**Finding the strain along [110] under uniaxial stress that gives SrHfO3 (cubic perovskite) the wanted density**

This page tracks a search: what strain along [110] under uniaxial stress brings the density of SrHfO3 (cubic perovskite) to 7.319 g/cm³, to within 0.005 g/cm³? The calculations use SevenNet-0 in SevenNet 0.13.0. We can run the calculations only at -1.6, -0.8, 0, +0.8 and +1.6 %.

Our first run uses 0 % and returns 7.344 g/cm³. So far the result is too high. We know that stretching a crystal usually lowers its density, so the next run uses +1.6 % and gives 7.292 g/cm³. From the last two runs, a linear estimate gives about +0.77 %. The nearest setting we can use is +0.8 %, and it gives 7.318 g/cm³. With this result inside the tolerance, the search is complete.